Which of 10 crystals that contain tungsten has a density of states near the Fermi level of 0.31 states/eV per atom, to within 0.01 states/eV per atom? We calculate the density of states near the Fermi level with LAK in VASP, one candidate at a time. Before these calculations, the structures were relaxed using r2SCAN+rVV10, which is not the method used for the values here. The candidates and their known mean atomic masses are as follows.

| candidate | mean atomic mass (u) |
|---|---|
| NbWS4 (Cm) | 67.50 |
| WSeS (P6_3mc) | 98.29 |
| VWSe2S2 (P3m1) | 76.14 |
| ZrWSe2S2 (P3m1) | 82.85 |
| NbWTe3S (P3m1) | 115.27 |
| NbWTe4 (Cm) | 131.19 |
| HfWSe2S2 (P3m1) | 97.40 |
| NbWTe2S2 (P-6m2) | 99.34 |
| NbWSe4 (Cm) | 98.77 |
| TiWSe2S2 (P3m1) | 75.63 |

We choose with a rule drawn from earlier results for crystals that contain tungsten: a higher mean atomic mass mostly means a higher density of states near the Fermi level.

The search begins with HfWSe2S2, which gives 0.26 states/eV per atom. Since this falls short, we choose a candidate with a higher mean atomic mass, namely NbWTe2S2 (99.34 u). Its result is 0.78 states/eV per atom. That is too high, so next we take a crystal with a lower mean atomic mass: WSeS, whose mean atomic mass is 98.29 u. It gives 0.32 states/eV per atom. That matches 0.31 states/eV per atom within the tolerance, so this crystal is the one sought, found after three runs.